To find out at which biaxial strain in the (0001) plane the density of PtO2 (CdI2 type) equals 10.62 g/cm³ within 0.01 g/cm³, a series of PBE+D3(BJ) runs was made in GPAW 26.7.0. Runs exist for 0, +1.2, +2.4 and +3.6 % and for no other settings.

The first run, at +3.6 %, gives 10.33 g/cm³. The value so far is too low. Since stretching a crystal usually lowers its density, the next setting to try is +1.2 %, which gives 10.52 g/cm³.

Going by a straight line through the last two runs, the target should be at about -0.1 %. Running at the nearest setting, 0 %, gives 10.62 g/cm³. That result is within the tolerance, which ends the search.